### Finding, among single layers, a crystal that meets a required ionisation energy

Which of 11 single layers has an ionisation energy of 6.2 eV, within 0.1 eV? Calculations with PBE+D3(BJ) in PySCF answer this, one candidate at a time. It should be said that the structures were not relaxed in these calculations but had been relaxed beforehand with PBEsol. For each of the candidates, the band gap has been determined in previous calculations. The values are as follows.

| candidate | band gap (eV) |
|---|---|
| AlBP2 | 1.7 |
| AsI3 | 2.3 |
| AlBSb2 | 0.7 |
| GeSnSe3S | 0.3 |
| AlBAs2 | 1.4 |
| CdCl2 | 4.1 |
| BiSbTeSe2 | 0.9 |
| CdBr2 | 3.5 |
| SbAsTeSe2 | 0.5 |
| CdI2 | 2.6 |
| GeSnSe4 | 0.3 |

The candidates are chosen with a rule drawn from earlier results for single layers, in which those with a larger band gap have mostly shown a higher ionisation energy.

1. We begin with GeSnSe3S, for which the calculation gives 6.0 eV.
2. To raise the result, a crystal with a larger band gap is chosen, namely SbAsTeSe2 at 0.5 eV, and it yields 5.3 eV.
3. The result for SbAsTeSe2 has moved away from the target, against the rule of thumb, so the band gap cannot be all that counts. The search nevertheless goes on. To raise the result, a crystal with a larger band gap is chosen, namely AlBP2 at 1.7 eV, and it yields 5.3 eV.
4. Being too low, this points towards a larger band gap. The candidate CdBr2, with a band gap of 3.5 eV, gives 7.3 eV.
5. A straight line through the last two results puts the target at a band gap of about 2.5 eV. Of the candidates left, CdI2 comes nearest, with 2.6 eV, and it gives 6.3 eV.

With this value inside the tolerance, the crystal in question has been found.